Here the aim is to find, among 11 crystals of two elements, one with a formation energy of −1.639 eV/atom, within 0.070 eV/atom. The calculations use LDA in the unnamed plane-wave code and cover one candidate at a time. The table lists each candidate with its mean atomic mass, which is already known.

\begin{tabular}{lrr}
\hline
candidate & structure & mean atomic mass (u) \\
\hline
W5Ge3 & I4/mcm & 142.1 \\
ZrO2 & cotunnite & 41.1 \\
Ta2Si & I4/mcm & 130.0 \\
Li2O2 & P6\_3/mmc & 11.5 \\
AuAl2 & fluorite & 83.6 \\
ScPd & CsCl type & 75.7 \\
Sr2Sb & I4/mmm & 99.0 \\
Zn3N2 & Ia-3 & 44.8 \\
NiAl & CsCl type & 42.8 \\
GaSb & rock salt & 95.7 \\
WGe2 & Pnma & 109.7 \\
\hline
\end{tabular}

For crystals of two elements, a higher mean atomic mass mostly goes with a higher formation energy. The search uses this as a guide.

The search begins with Sr2Sb, which gives −0.933 eV/atom.

This lies above the target. A crystal with a lower mean atomic mass is tried next: ScPd, at 75.7 u. The result is −0.922 eV/atom.

The result for ScPd moved away from the target. This goes against the rule of thumb. So the mean atomic mass is not all that counts. The search goes on. Since the result exceeds the target, the next candidate should have a lower mean atomic mass. Zn3N2, at 44.8 u, is selected and yields −0.102 eV/atom.

This is further from the target than before, although the rule of thumb said otherwise. The case of Zn3N2 shows that the mean atomic mass is not all that counts. The search goes on. Being too high, this calls for a candidate with a mean atomic mass that is lower. Li2O2, at 11.5 u, gives −1.685 eV/atom.

The value is close enough to −1.639 eV/atom. This crystal is therefore the answer.